This section seeks the strain along [0001] under uniaxial stress at which WSiGe (P3_212) attains a volume per atom of 14.11 Å³, to within 0.01 Å³, using MACE-MPA-0 as implemented in MACE 0.3.16. Calculations are available only at -1.5, -0.75, 0, +0.75 and +1.5 %, so the answer can be given only in terms of these settings.

The first run, at 0 %, gives 14.19 Å³. It is established that stretching a crystal usually gives it more volume. As the value found up to this point is too high, the search continued at -0.75 %, where the calculation gave 14.14 Å³. The last two runs, joined by a straight line, suggest that the target lies at about -1.20 %. The next run therefore uses -1.5 %, the nearest setting available, and gives 14.11 Å³. Since this agrees with the target of 14.11 Å³ within the tolerance, no further runs are needed.

The runs described above are collected in the table below, in the order in which they were carried out.

```
strain (%)  volume per atom (Å³)
0                          14.19
-0.75                      14.14
-1.5                       14.11
```